Among 13 point defects in crystals that contain carbon, which one has a defect formation energy of 6.8 eV, within 0.3 eV? We calculate the defect formation energy one candidate at a time with PBEsol in GPAW. To start with, this is the outward shift of the neighbours of each candidate from earlier calculations:

| candidate | crystal structure | defect | mean outward shift of neighbours (Å) |
|---|---|---|---|
| Si5SnC6 | Pm | Si vacancy (site 3 of 5), cell of 23 atoms | 0.310 |
| TiSi3C4 | R3m | C vacancy (site 1 of 4), cell of 31 atoms | -0.031 |
| TiTaNbC3 | I4mm | Ti-on-Ta antisite, cell of 30 atoms | -0.014 |
| HfTaC2 | P4/mmm | Hf-on-Ta antisite, cell of 32 atoms | 0.033 |
| Si3SnC4 | P-43m | Si vacancy, cell of 31 atoms | 0.201 |
| WSiC2 | P3m1 | C vacancy (next to 4 Si), −0.5% biaxial strain in the (0001) plane, cell of 31 atoms | 0.209 |
| CsBC7 | Amm2 | Cs vacancy, cell of 35 atoms | -0.033 |
| SnGeSiC | P3m1 | Ge-on-Sn antisite, cell of 36 atoms | -0.137 |
| Si6GeSn2C7 | P3m1 | Si vacancy (site 1 of 6), cell of 47 atoms | 0.293 |
| WMoC2 | Pmm2 | C vacancy (next to 4 Mo and 2 W), cell of 31 atoms | 0.016 |
| ScAlTeC | R3m | Sc vacancy, cell of 27 atoms | 0.671 |
| Si3Ge2C | Imm2 | C vacancy, cell of 29 atoms | -0.110 |
| Si2GeSnC4 | Pm | Ge-on-Sn antisite, cell of 32 atoms | -0.121 |

What guides the choice is a trend in earlier results for point defects in crystals that contain carbon: where the outward shift of the neighbours is larger, the defect formation energy is mostly higher too.

The first calculation is for the Cs vacancy in CsBC7, and the result is 1.9 eV. The value is too low. The next choice is therefore the Si vacancy in Si6GeSn2C7, which has a larger outward shift of the neighbours of 0.293 Å, and its result is 6.8 eV. That settles it: this crystal is the one we were looking for.